### Worked solution: a target formation energy among crystals of space group P31c

Question: which of these 10 crystals of space group P31c reaches a formation energy of -1.3590 eV/atom, within 0.1000 eV/atom? I answer it by calculating candidates one by one with PBEsol in VASP. For each candidate I already know the mean nearest-neighbour distance from earlier calculations:

```
candidate  mean nearest-neighbour distance (Å)
Si3Sb4                                    2.61
Si3N4                                     1.73
Ge3Sb4                                    2.70
Ge3N4                                     1.83
Hf3Si3N8                                  1.82
KAlSiO4                                   1.83
Si3As4                                    2.38
KAlGeO4                                   1.92
Si3P4                                     2.24
Zr3Si3N8                                  1.82
```

I choose using a trend from earlier results for crystals of space group P31c: where the mean nearest-neighbour distance is larger, the formation energy is mostly higher as well.

First I calculate Si3P4: -0.0205 eV/atom. The value is too high, so the next candidate is Zr3Si3N8, with a smaller mean nearest-neighbour distance of 1.82 Å. It yields -1.2567 eV/atom. Too high. I move to a smaller mean nearest-neighbour distance and choose Si3N4 (1.73 Å), which gives -1.2611 eV/atom. The result is within the tolerance, so this is the crystal I wanted.